**Exercise: the biaxial strain in the (0001) plane that gives Si13Ge (R3m) a chosen volume per atom**

At what biaxial strain in the (0001) plane is the volume per atom of Si13Ge (R3m) equal to 21.00 Å³, within 0.06 Å³? We answer with PET-OMat-S runs in UPET. The available settings are limited to 0, +1.2, +2.4 and +3.6 %.

A first run at 0 % yields 20.62 Å³. So far the result is too low, and stretching a crystal usually gives it more volume. This points to +2.4 %, which gives 21.43 Å³.

A straight line through the last two runs reaches the target at about +1.1 %. The nearest available setting is +1.2 %, which gives 21.02 Å³. This lies within the tolerance, so the search ends after three runs.